A target band gap for Mg2SiGeO6 (Cc) and the strain along [001] under uniaxial stress that yields it

Which strain along [001] under uniaxial stress gives Mg2SiGeO6 (Cc) a band gap of 4.061 eV? A result within 0.007 eV counts as a hit. Runs are made with r2SCAN+rVV10 in VASP. These calculations start from structures relaxed with r2SCAN. The runs are limited to -2.4, -1.2, 0, +1.2 and +2.4 %.

We begin with -1.2 %. This gives 4.155 eV. We are above the target. With one run, the trend is unknown. The next run is at 0 % and gives 4.120 eV. A linear estimate from the last two runs points to about +2.0 %. We take the nearest setting, +2.4 %. The result is 4.046 eV. The results at 0 % and +2.4 % lie on either side of the target. A run at +1.2 %, between them, gives 4.082 eV. The settings +1.2 % and +2.4 % are neighbours. The target of 4.061 eV lies between their results. Neither result is within the tolerance. The closer one is +2.4 %, with 4.046 eV. A straight line between the two results reaches 4.061 eV at about +1.9 %.